We looked for the biaxial strain in the (10-10) plane that brings the volume per atom of Ti2GeC (P6_3/mmc) to 13.339 Å³, with a tolerance of 0.010 Å³, using r2SCAN+D3(BJ)-ATM in the unnamed plane-wave code. The runs were limited to 0, +0.5, +1 and +1.5 %, so no other settings were available to us.

At 0 %, the result is 13.158 Å³.
Since stretching a crystal usually gives it more volume and our value was too low, it made sense to try +0.5 % next. That run gave 13.250 Å³.
A straight line through the last two runs reaches the target at about +0.98 %. The nearest setting we can use is +1 %, and it gives 13.342 Å³.
That is within the tolerance, so the search stops here.

The table below lists all the runs described above, in the order in which they were made.

```
strain (%)  volume per atom (Å³)
0                         13.158
0.5                       13.250
1                         13.342
```